## Finding the thickness of a film with (100) faces that gives SiO2 (rutile) its target ionisation energy

We want the thickness of a film with (100) faces at which the ionisation energy of SiO2 (rutile) comes to 8.85 eV, give or take 0.02 eV. Calculations with r2SCAN in VASP should tell us. The geometries were taken as relaxed with PBE, a different method from the one used for these results. The choice is restricted to the settings we can actually run, which are 6.3, 10.6, 14.8 and 19 Å.

Starting point: 10.6 Å, which gives 9.07 eV.

Too high so far. One run is not enough to know which way to go, so a second one at 19 Å follows, giving 8.84 eV.

That result is within the tolerance, which wraps up the search after two runs.